# On the strain along [111] under uniaxial stress required for a prescribed minimum direct gap of MgSe (rock salt)

The target is a minimum direct gap of 2.51 eV for MgSe (rock salt), within 0.01 eV. The corresponding strain along [111] under uniaxial stress is located by a sequence of PBEsol calculations in VASP. Runs can be performed at -3, -2, -1 and 0 % and at no other settings.

The initial run is made at −1 % and yields 2.47 eV. As the result is too low and its dependence on the setting is not yet known, a second run follows at −2 %, which yields 2.41 eV. A straight line through the last two runs reaches the target at about −0.3 %. The nearest available setting, 0 %, gives 2.51 eV. The result is within the tolerance, so the search is complete after three runs.